# A search among crystals of space group P-6m2 for a given mean nearest-neighbour distance

The aim is to identify, among 12 crystals of space group P-6m2, one with a mean nearest-neighbour distance of 2.524 Å within 0.030 Å. The candidates are calculated one after the other with vdW-DF-cx in SIESTA 5.4.2.

The mean atomic mass of each candidate is already known and is listed in the table below.

```
candidate,mean atomic mass (u)
AlBAsN,31.7
TaW5N6,98.7
WSnS4,71.8
TaNbN2,75.5
CoRe6Mo,159.0
ZrMoSe4,83.8
Sc3GaN4,32.6
GaInTe2,109.9
InCu2Sb,90.9
TaWSe2S2,97.8
Sc2AlBi3,124.0
WMoTe4,131.7
```

The selection makes use of the observation, from earlier results for crystals of space group P-6m2, that a higher mean atomic mass is mostly accompanied by a larger mean nearest-neighbour distance.

The calculation is first performed for CoRe6Mo, yielding a mean nearest-neighbour distance of 2.686 Å.

This result is too high, so a crystal with a lower mean atomic mass is taken next: WMoTe4, with a mean atomic mass of 131.7 u. It gives 2.741 Å.

The result obtained for WMoTe4 does not follow the expected trend and moves away from the target. Hence the mean atomic mass is not all that counts, and additional candidates are calculated. A crystal with a lower mean atomic mass is needed because the last value is too high. The choice falls on GaInTe2 (mean atomic mass 109.9 u), which gives 2.706 Å.

To lower the result, a crystal with a lower mean atomic mass is required, and ZrMoSe4, with 83.8 u, is selected. It gives 2.629 Å.

Since the value exceeds the target, a candidate with a lower mean atomic mass is chosen, namely WSnS4 (71.8 u). The calculation yields 2.519 Å.

The result lies within the tolerance of the target, so this is the crystal that was looked for, and the search is concluded after five runs.